Runs with PET-MAD-S 1.6 in UPET are used to find the biaxial strain in the (11-20) plane at which the strain normal to the plane of MoP (WC type) equals 0.65 % within 0.10 %. Calculations are available only at the following settings: -2, -1, +1 and +2 %.

Starting at +1 %, the run gives -0.65 %. The value so far is too low. Since a crystal that is stretched in a plane usually gets thinner across it, the next run moves to -1 %, which gives 0.63 %. This lies within the tolerance of the target, so the search ends after two runs.